Finding the biaxial strain in the (11-20) plane that gives MgHf2ZnO6 (R3) a chosen volume per atom

Using PET-OMat-S+D3(BJ) in UPET, we look for the biaxial strain in the (11-20) plane that brings the volume per atom of MgHf2ZnO6 (R3) to 11.65 Å³, within 0.01 Å³. The set of allowed settings is limited to -0.5, 0, +0.5 and +1 %.

We start at 0 %. This gives 11.51 Å³. To correct a value that is too low, we use the fact that stretching a crystal usually gives it more volume. This leads to +0.5 %, and the run gives 11.58 Å³.

The last two runs define a straight line, which crosses the target at about +1.00 %. At +1 %, the nearest available setting, the result is 11.65 Å³. With this result close enough to 11.65 Å³, the search ends after three runs.

All runs described so far are summarised below, in the order in which they were performed.

| strain (%) | volume per atom (Å³) |
|---|---|
| 0 | 11.51 |
| 0.5 | 11.58 |
| 1 | 11.65 |